## Picking out one of the crystals of space group R-3m with a given isotopically pure lattice thermal conductivity at 300 K

We have 13 crystals of space group R-3m and want the one whose isotopically pure lattice thermal conductivity at 300 K is 6.0 W/(m K), within 0.7 W/(m K). Each candidate gets its own PET-MAD-S 1.6 calculation in UPET 0.3.1, one after another.

We already know the mean atomic mass of all the candidates:

\begin{tabular}{lr}
\hline
candidate & mean atomic mass (u) \\
\hline
RbTlO2 & 80 \\
NaTlO2 & 65 \\
Ge5SnN8 & 42 \\
MgPbSe2 & 97 \\
GaAl3N4 & 26 \\
ScAl2InN4 & 34 \\
CdCN2 & 38 \\
Zr3Ge3N8 & 43 \\
MgO & 20 \\
KTlO2 & 69 \\
GaAlN2 & 31 \\
ScInN2 & 47 \\
RbBiS2 & 90 \\
\hline
\end{tabular}

Earlier results for crystals of space group R-3m show that a higher mean atomic mass mostly goes with a lower isotopically pure lattice thermal conductivity at 300 K, and we use that to pick the next candidate.

Our first pick is ScAl2InN4. It comes out at 11.7 W/(m K).

We're above the target, so we pick ScInN2, whose mean atomic mass of 47 u is higher. That gives 15.5 W/(m K).

For ScInN2 the rule of thumb fails, and the result drifts away from the target. So the mean atomic mass isn't everything, and we carry on. We're above the target, so we pick KTlO2, whose mean atomic mass of 69 u is higher. That gives 4.7 W/(m K).

Drawing a straight line through the last two points, the target should sit near a mean atomic mass of 66 u. The closest remaining candidate is NaTlO2, at 65 u, which gives 5.7 W/(m K).

That settles it: this crystal is the one we were looking for.